# Finding a target surface energy among films with (010) faces

Which of 10 films with (010) faces has a surface energy of 1.00 J/m², within 0.03 J/m²? The surface energy is calculated with MACE-MPA-0+D3(BJ) in MACE, one candidate at a time.

The mean nearest-neighbour distance of each candidate is known from earlier calculations, as listed below.

```
candidate	crystal structure	film	mean nearest-neighbour distance (Å)
ZnCdO2(010)	Pmc2_1	18.2 Å	2.031
InCdAgSe3(010)	Cm	8.5 Å	2.588
GaIn2AsP2(010)	Imm2	18.4 Å	2.448
In3AsPN(010)	Cm	6.1 Å	2.277
GaAlAs2(010)	Cm	6.0 Å	2.436
Ga5AsP4(010)	Cm	5.9 Å	2.336
Bi4PClO4(010)	C2/m	3.8 Å	2.265
MgZnO2(010)	Cm	6.6 Å	1.927
K3Na2Cl5(010)	Immm	6.1 Å	2.949
Mg2Be4P3N(010)	Cm	7.0 Å	1.985
```

The choice is guided by earlier results for films with (010) faces: where the mean nearest-neighbour distance is larger, the surface energy is mostly lower.

1. For MgZnO2(010), the first candidate, the surface energy is 1.47 J/m².
2. Too high. Turning to a larger mean nearest-neighbour distance, the next candidate is Ga5AsP4(010) (2.336 Å), which gives 0.97 J/m².

This crystal is the one sought, matching 1.00 J/m². The search ends after two runs.